## Finding the shear strain between [001] and [110] that gives SnS2 (Fd-3m) a chosen minimum direct gap

Our goal: tune the shear strain between [001] and [110] until the minimum direct gap of SnS2 (Fd-3m) comes to 1.166 eV, to within 0.007 eV. Each run is a PBEsol calculation done in VASP. Keep in mind that runs are possible only at 0, +1.2, +2.4 and +3.6 %, and at no other setting.

First we try +3.6 %. The result is 1.031 eV. Since the first run sat at one end of the range and its value was already too low, there is only one direction left to go. So we move to +2.4 %, which gives 1.084 eV. If we draw a straight line through the last two points, it hits the target near +0.5 %. So we run at 0 %, the closest available setting, and get 1.167 eV. That falls within the tolerance, so we are done.